Which of 10 crystals of space group Imm2 that contain selenium has a maximum zone-centre phonon frequency without LO shift of 138.51 cm⁻¹, to within 20.00 cm⁻¹? We calculate the maximum zone-centre phonon frequency without LO shift with PET-MAD-S 1.6 in UPET, one candidate at a time.

The mean nearest-neighbour distance of each candidate is known from earlier calculations and is listed below.

```
candidate    mean nearest-neighbour distance (Å)
ZnHg2Te2Se                                2.6751
Zn2BeSeS2                                 2.2056
ZnCd4Se5                                  2.5739
Li2Bi2Se3S                                2.8091
MgBe4Se4S                                 2.2458
Zn3Pb2Te4Se                               2.7519
Cd3Te2Se                                  2.7244
Cd2SnTeSe2                                2.9045
Hg3Te2Se                                  2.7433
Zn3Te2Se                                  2.5252
```

To choose the next candidate, we use a trend seen in earlier results for crystals of space group Imm2 that contain selenium: where the mean nearest-neighbour distance is larger, the maximum zone-centre phonon frequency without LO shift is mostly lower.

First we calculate MgBe4Se4S and find 593.23 cm⁻¹. The value lies above the target. Moving to a larger mean nearest-neighbour distance, we calculate Cd2SnTeSe2, whose mean nearest-neighbour distance is 2.9045 Å, and get 135.53 cm⁻¹. This is our crystal: Cd2SnTeSe2 gives 135.53 cm⁻¹, which meets the target of 138.51 cm⁻¹. The search took two runs.